Sought: the biaxial strain in the (001) plane that gives BN (zinc blende) a density of 3.56 g/cm³, within 0.02 g/cm³. All runs were made with PBEsol in VASP 6.6.1. No settings other than -1.5, 0, +1.5 and +3 % were considered in the calculations.

The search is started at 0 %, where 3.51 g/cm³ is obtained. The next run used −1.5 %, which gave 3.59 g/cm³. This setting was chosen on the side indicated by physics, since stretching a crystal usually lowers its density and the preceding value was too low. Between the neighbouring settings −1.5 % and 0 % the result passes through the target 3.56 g/cm³, but neither setting gives a value within the tolerance. A straight line through the two results meets the target at about −0.9 %. The closer setting is −1.5 %, with 3.59 g/cm³.